Matching a desired band gap within crystals that contain yttrium

Calculations with LDA in CP2K were performed for one candidate at a time, in order to identify among 9 crystals that contain yttrium one whose band gap is 0.24 eV, within 0.03 eV. Earlier calculations have provided the mean nearest-neighbour distance for each candidate. These values are given below.

```json
[
  {"candidate": "NaY2FeO6 (R-3)", "mean nearest-neighbour distance (Å)": 1.931},
  {"candidate": "Y2GeI2 (C2/m)", "mean nearest-neighbour distance (Å)": 2.927},
  {"candidate": "Y2MgNiAg (Cmmm)", "mean nearest-neighbour distance (Å)": 2.743},
  {"candidate": "YGaTl (P-62m)", "mean nearest-neighbour distance (Å)": 2.813},
  {"candidate": "Y2AlInN4 (P-4m2)", "mean nearest-neighbour distance (Å)": 2.099},
  {"candidate": "YGa3 (Cu3Au type)", "mean nearest-neighbour distance (Å)": 2.947},
  {"candidate": "YAlIn2N4 (Ama2)", "mean nearest-neighbour distance (Å)": 1.995},
  {"candidate": "YSc2InN4 (I4/mmm)", "mean nearest-neighbour distance (Å)": 2.285},
  {"candidate": "Y2GaInN4 (Pm)", "mean nearest-neighbour distance (Å)": 2.068}
]
```

Among crystals that contain yttrium, a larger mean nearest-neighbour distance has been found in earlier results to go mostly with a smaller band gap, and the choice of candidates was guided accordingly.

1. A value of 0.77 eV was obtained for the first candidate, YAlIn2N4.
2. A crystal with a larger mean nearest-neighbour distance was needed after this high value, and Y2MgNiAg, at 2.743 Å, was calculated, giving 0.00 eV.
3. As the value fell short of the target, Y2AlInN4, whose mean nearest-neighbour distance is smaller at 2.099 Å, was calculated next and gave 0.26 eV.

This crystal was therefore identified as the one sought, after three runs.